We want to find the biaxial strain in the (0001) plane at which Cd4TeSe3 (P3m1) has a mean nearest-neighbour distance of 2.714 Å, give or take 0.001 Å. To get there we run PBE calculations in VASP. The settings we can run are -2.4, -1.2, 0, +1.2 and +2.4 %, and those are the only ones available to us.

The first run is at 0 %, and it gives 2.707 Å. Here the physics tells us where to go: stretching a crystal usually moves its atoms apart. Our value is too low, so we step to +1.2 % and get 2.713 Å. This result is close enough to the target of 2.714 Å, which ends the search.